# Tuning the volume per atom of Ti4AlAsC2 (P-6m2) through the strain along [1-100] under uniaxial stress

At which strain along [1-100] under uniaxial stress does the volume per atom of Ti4AlAsC2 (P-6m2) come to 13.67 Å³, within 0.01 Å³? This question is answered here with r2SCAN calculations in VASP 6.6.1. Only the settings 0, +1, +2 and +3 % were available for the runs.

Starting at +3 %, the calculation returns 13.80 Å³. Physics gives a clear hint here: stretching a crystal usually gives it more volume. With the value too high, the next setting to try was +2 %, and it produced 13.73 Å³.

From a linear estimate based on the last two runs, the target should be reached at about +1.1 %. Running at the nearest available setting, +1 %, gives 13.67 Å³. This meets the target of 13.67 Å³ within the tolerance, which brought the search to an end.